### Screening crystals of space group Ima2 that contain nitrogen by lattice parameter b

This part of the data set looks for a crystal among 8 crystals of space group Ima2 that contain nitrogen whose lattice parameter b is 8.16 Å, to within 0.05 Å. Candidates are calculated one after the other with PET-OMAD-S in UPET.

The table below gives the mean atomic mass of each candidate, which was already known before the search began.

<table>
<tr><th>candidate</th><th>mean atomic mass (u)</th></tr>
<tr><td>SnCN2</td><td>40</td></tr>
<tr><td>ZnGeN2</td><td>42</td></tr>
<tr><td>YAlN2</td><td>36</td></tr>
<tr><td>TiSnN2</td><td>49</td></tr>
<tr><td>ZrSnN2</td><td>59</td></tr>
<tr><td>GaAlN2</td><td>31</td></tr>
<tr><td>GeSnN2</td><td>55</td></tr>
<tr><td>HfSnN2</td><td>81</td></tr>
</table>

Among crystals of space group Ima2 that contain nitrogen, earlier results indicate that a higher mean atomic mass mostly goes with a larger lattice parameter b, so the search was steered by the mean atomic mass of each candidate. A first calculation, for ZnGeN2, returns 7.34 Å. To bring the value up, the search turns to ZrSnN2, which has a higher mean atomic mass of 59 u. Its result is 8.16 Å. With 8.16 Å, ZrSnN2 meets the target of 8.16 Å after two runs.